One of 10 crystals that contain oxygen is to be found whose longitudinal speed of sound is 6.75 km/s, to within 0.07 km/s. PBE calculations in VASP 6.6.1 treat one candidate at a time. Already known for every candidate is its mean atomic mass:

```
candidate            mean atomic mass (u)
HfTeO4 (Cmmm)                          62
RbNaTa2O6 (P4/mmm)                     57
NaAlO2 (R-3m)                          20
TaCrO4 (Cmmm)                          49
LaOF (half-Heusler)                    58
TiWO4 (I-4m2)                          49
TaSbO5 (Cmcm)                          55
NaLiNb2O4 (P-3m1)                      35
BaNbAsO6 (P312)                        45
ZnSiO3 (C2/m)                          28
```

Earlier results for crystals that contain oxygen show that those with a higher mean atomic mass mostly have a lower longitudinal speed of sound. This guides the choice.

ZnSiO3 is calculated first and gives 7.17 km/s. Too high, so next a crystal with a higher mean atomic mass: NaLiNb2O4, at 35 u. It gives 7.13 km/s. Since the value is too high, the next candidate has a higher mean atomic mass: TaCrO4, with 49 u. Result: 6.88 km/s. To lower the result, the next crystal has a higher mean atomic mass: TaSbO5, 55 u, giving 6.74 km/s. This matches the target of 6.75 km/s, so this crystal is the one sought. The search ends after four runs.